Finding the right strain along [0001] under uniaxial stress for a chosen density in GaInN2 (R-3m)

We look for the strain along [0001] under uniaxial stress that gives GaInN2 (R-3m) a density of 7.99 g/cm³, within 0.01 g/cm³. Each run is a PBEsol calculation in VASP. Runs were possible at a fixed set of settings only. These were 0, +1, +2 and +3 %.

The first run is at 0 %. It gives 8.04 g/cm³. It is known that stretching a crystal usually lowers its density. With the value too high, the search turns to +2 %. The result there is 7.93 g/cm³. A linear estimate from the last two results points to about +0.9 %. We run the closest setting, +1 %, and get 7.99 g/cm³. The target is reached, and the search ends after three runs.